## Adjusting biaxial strain in the (0001) plane to reach a target in-plane stress in BaSrPt10 (P6/mmm)

We want the biaxial strain in the (0001) plane at which BaSrPt10 (P6/mmm) has an in-plane stress of -5.107 GPa, with a tolerance of 0.400 GPa. Each run is a PBE calculation in VASP 6.6.1. For this question, the set of allowed settings is fixed: -2, -1, +1 and +2 %.

The first run, at +1 %, gives 2.077 GPa. At this point the result is too high. It is known that more stretching needs more tensile stress. Applying this, the next setting is -1 %, and the run gives -2.402 GPa. The linear estimate from the last two runs is about -2.2 %. At -2 %, the nearest available setting, the result is -5.139 GPa. This is within the tolerance, so the search ends.